Band gap of InI (Cmcm) as a function of pressure

At which pressure does the band gap of InI (Cmcm) come to 0.908 eV, within 0.050 eV? The question is addressed by calculations with PBE, carried out in GPAW. Structural relaxation preceded the calculations and was carried out with r2SCAN. Because the runs were restricted to 0, 1.5, 3 and 6 GPa, intermediate settings are not considered here.

Starting at 0 GPa, the calculation returns 1.280 eV. Because the opening run at the extreme end of the range already produced a value above the target, the search could move in one direction only. At 3 GPa the result was 0.668 eV.

Drawing a straight line through the two most recent results puts the target near 1.8 GPa. The closest setting that can be used, 1.5 GPa, yields 0.915 eV. In total three runs were needed, as this result falls within the tolerance.